**Among crystals of three elements: a crystal with a specified longitudinal speed of sound**

This brief searches 9 crystals of three elements for a longitudinal speed of sound of 5.3 km/s within 0.1 km/s. Candidates are calculated one by one with SevenNet-l3i5 in SevenNet. The mean nearest-neighbour distance of each candidate, from earlier calculations, is listed below.

```json
[
  {"candidate": "Ta3NbC4", "structure": "P2/c", "mean nearest-neighbour distance (Å)": 2.2334},
  {"candidate": "Si5Ge6Sn", "structure": "C2", "mean nearest-neighbour distance (Å)": 2.4404},
  {"candidate": "Ni2AgSn2", "structure": "P3m1", "mean nearest-neighbour distance (Å)": 2.6056},
  {"candidate": "TaNbC2", "structure": "Pmmn", "mean nearest-neighbour distance (Å)": 2.2348},
  {"candidate": "VWGe", "structure": "I4mm", "mean nearest-neighbour distance (Å)": 2.6715},
  {"candidate": "FeCoPt6", "structure": "P4mm", "mean nearest-neighbour distance (Å)": 2.7268},
  {"candidate": "MgZn2Se3", "structure": "I-4m2", "mean nearest-neighbour distance (Å)": 2.5099},
  {"candidate": "TiCoSi", "structure": "half-Heusler", "mean nearest-neighbour distance (Å)": 2.4007},
  {"candidate": "ScNbO4", "structure": "P2_1", "mean nearest-neighbour distance (Å)": 2.0320}
]
```

Among crystals of three elements, a larger mean nearest-neighbour distance has mostly gone with a lower longitudinal speed of sound in earlier results. The choice follows this.

The search starts with MgZn2Se3, which gives 4.1 km/s.

That is too low. The next candidate has a smaller mean nearest-neighbour distance: TiCoSi (2.4007 Å), which gives 6.9 km/s.

The straight line through the two latest results meets the target at a mean nearest-neighbour distance near 2.4631 Å. The next candidate, Si5Ge6Sn (2.4404 Å), returns 5.3 km/s.

This crystal is the one sought, and the search ends.